For GaAs (zinc blende), which biaxial strain in the (110) plane brings the minimum optical phonon frequency to 200.92 cm⁻¹, give or take 0.80 cm⁻¹? We find out by running GFN1-xTB in tblite 0.8.0. In this set of calculations, runs are possible at -1.5, -0.75, +0.75 and +1.5 % and nowhere in between.

At -1.5 %, the first result is 215.64 cm⁻¹. We started at the edge of the range and landed too high. From here the search can only go one way, so we try +0.75 %. This gives 206.62 cm⁻¹. Drawing a straight line through the last two results, we expect the target at about +2.17 %. At +1.5 %, the nearest setting we can use, the result is 200.38 cm⁻¹. This is within the tolerance, and no further runs are needed.